**Finding the pressure that gives FeCu6GeS8 (F-43m) a target volume per atom**

Which pressure brings the volume per atom of FeCu6GeS8 (F-43m) to 16.89 Å³, within 0.10 Å³? The answer is sought with PET-OMat-S in UPET. Calculations are available only at the following settings: 0, 5, 10 and 20 GPa.

A first calculation at 0 GPa yields 17.95 Å³.
So far the result is too high. It is known that pressure lowers the volume per atom. The search therefore continues with 5 GPa and obtains 16.86 Å³.
With 16.86 Å³ at 5 GPa, the target of 16.89 Å³ is met. The search took two runs.
Between the runs, an interpolation places 16.89 Å³ at about 4.86 GPa.